### A screen of films that contain fluorine by electron affinity

Here the question is which of 14 films that contain fluorine gives an electron affinity of 0.941 eV. A deviation of 0.100 eV is allowed. The electron affinity is calculated candidate by candidate, using r2SCAN in VASP. The crystal structures were relaxed beforehand with PBE.

Each candidate's band gap comes from an earlier calculation. The table gathers these values.

| candidate | crystal structure | film | band gap (eV) |
|---|---|---|---|
| BaCeO2F2(11-20) | R3m | 4.1 Å | 2.4 |
| RbNaTiF6(110) | F-43m | 12.0 Å | 4.8 |
| Al4N3F3(100) | C2 | 16.4 Å | 2.1 |
| CsNaF2(11-20) | R-3m | 9.5 Å | 5.3 |
| Sr3H2F4(111) | – | 10 Å, H at the surface | 4.9 |
| K2SiBrF5(110) | – | 12 Å, Br at the surface | 2.3 |
| K2PtF6(10-10) | P-3m1 | 15.3 Å | 2.9 |
| CaF2(111) | – | 13 Å, F at the surface | 7.5 |
| BaF2(111) | fluorite | 14.5 Å | 6.9 |
| SnF2(001) | P4_12_12 | 10.6 Å | 3.6 |
| LuF3(11-20) | P-3m1 | 7.7 Å | 7.5 |
| PbF2(001) | Pnma | 15.7 Å | 4.9 |
| Rb2SnF6(10-10) | P-3m1 | 10.7 Å | 6.2 |
| K3Ag2F5(001) | – | 14 Å, Ag at the surface | 2.1 |

The choice is guided by earlier results. In films that contain fluorine, the band gap and the electron affinity mostly move in opposite directions. A larger band gap points to a smaller electron affinity. The search begins with CsNaF2(11-20). The electron affinity is 0.452 eV. The value falls short. So the search moves to a smaller band gap. Next is RbNaTiF6(110), with 4.8 eV. It yields 3.984 eV. This lies above the target. A larger band gap should help. Sr3H2F4(111) is taken next, with a band gap of 4.9 eV. The result is 0.949 eV. This is the crystal we were looking for.